This search looks for the share of S replaced by Se at which the density of HfSnS4 (P3m1) equals 6.12 g/cm³ within 0.06 g/cm³. Each run is a MACE-MPA-0+D3(BJ) calculation in MACE. The available settings are 0, 37.5, 50, 87.5 and 100 %. I cannot run the calculation at any other value.

The run at 0 % comes first and gives 5.39 g/cm³. Run one was made at the extreme setting and fell short of the target. With the remaining settings all on one side, 50 % came next. Its result was 6.13 g/cm³. The search is complete after two runs, as the result falls within the tolerance. By interpolation between runs, the setting for exactly 6.12 g/cm³ is about 49.3 %.